Which of the crystals that contain selenium has the wanted band gap

The aim is to find, among 12 crystals that contain selenium, one with a band gap of 2.837 eV, within 0.070 eV. Candidates are calculated one at a time with GLLB-SC in GPAW. Structures used here come from an earlier relaxation with r2SCAN. Known values of mean atomic mass for all candidates are as follows.

```json
[
  {"candidate": "CdPbSe2", "structure": "P3m1", "mean atomic mass (u)": 119.4},
  {"candidate": "Mg2Zn2Cd4Te5Se3", "structure": "Pm", "mean atomic mass (u)": 94.0},
  {"candidate": "Pb4TeSeS2", "structure": "Fmm2", "mean atomic mass (u)": 137.4},
  {"candidate": "Zn5CdSe2S4", "structure": "P3m1", "mean atomic mass (u)": 60.5},
  {"candidate": "SnSeS", "structure": "Cc", "mean atomic mass (u)": 76.6},
  {"candidate": "Zn2Cd2Se3S", "structure": "Pm", "mean atomic mass (u)": 78.1},
  {"candidate": "MgZn2TeSe2", "structure": "Cmc2_1", "mean atomic mass (u)": 73.4},
  {"candidate": "Pb6TeSe3S2", "structure": "P2", "mean atomic mass (u)": 139.3},
  {"candidate": "Pb6Te3Se2S", "structure": "Cm", "mean atomic mass (u)": 151.3},
  {"candidate": "Mg3ZnCd2Se3S3", "structure": "Cm", "mean atomic mass (u)": 58.0},
  {"candidate": "Zn4TeSe3", "structure": "P-43m", "mean atomic mass (u)": 78.3},
  {"candidate": "Zn2SeS", "structure": "P-4m2", "mean atomic mass (u)": 60.4}
]
```

In earlier results for crystals that contain selenium, crystals with a higher mean atomic mass mostly show a smaller band gap, and the candidates are chosen accordingly. The search begins with Pb6TeSe3S2, which gives 1.080 eV. Since the result is too low, Mg3ZnCd2Se3S3 is chosen for its lower mean atomic mass (58.0 u). It gives 3.217 eV. Drawing a straight line through the last two results points to a mean atomic mass of about 72.5 u. MgZn2TeSe2, with 73.4 u, is nearest among those left and gives 2.012 eV. A straight line through the last two results puts the target at a mean atomic mass of about 62.9 u. Of those left, Zn5CdSe2S4 comes nearest (60.5 u), and it gives 2.530 eV. Zn2SeS follows, as its mean atomic mass of 60.4 u is lower and the last result was too low. The result is 2.818 eV. Here the result falls within the tolerance, identifying this crystal as the one looked for.